### Finding the biaxial strain in the (001) plane at which Sr4CoCuN4 (C2/m) reaches a chosen density

Calculations with RPBE in SIESTA are used to find out which biaxial strain in the (001) plane brings the density of Sr4CoCuN4 (C2/m) to 4.519 g/cm³, to within 0.004 g/cm³. Only a fixed set of settings is available for the runs, namely -0.5, 0, +0.5 and +1 %.

Starting at -0.5 %, the calculated value is 4.605 g/cm³. At this stage the value is too high. Since stretching a crystal usually lowers its density, the search moved to 0 %, and the calculation there gave 4.576 g/cm³. A straight line through the last two runs reaches the target at about +0.98 %. The nearest setting available is +1 %, which gives 4.519 g/cm³. The result is within the tolerance, so the search is complete after three runs.